Finding the pressure that gives AlNi2W (Heusler) a target volume per atom

The question addressed here is what pressure gives AlNi2W (Heusler) a volume per atom of 12.320 Å³, to within 0.040 Å³. Each step is a calculation with PBEsol, carried out in Quantum ESPRESSO. The available settings are limited to 0, 4, 8, 12 and 16 GPa.

At 0 GPa, the starting point, the result is 12.499 Å³. It is known that pressure lowers the volume per atom. As the value at this point was too high, 8 GPa was chosen next and returned 12.107 Å³. The last two runs, joined by a straight line, point to about 3.7 GPa. Taking the nearest available setting, 4 GPa, gives 12.296 Å³. The result falls within the tolerance, which completes the search.